For Mg2Si (antifluorite), the share of Si replaced by Ge is varied until the calculated entropy at 298 K equals 25.62 J/(K·mol of atoms) within 0.20 J/(K·mol of atoms). All runs use PET-OMAD-S in UPET. Calculations are available only at the following settings: 0, 25, 50 and 75 %.

An initial run is made at 25 % and gives 26.93 J/(K·mol of atoms).

The result lies above the target. To establish the direction, a second run is carried out at 0 %, which yields 25.73 J/(K·mol of atoms).

The result agrees with the target of 25.62 J/(K·mol of atoms) within the tolerance, so no further runs are needed.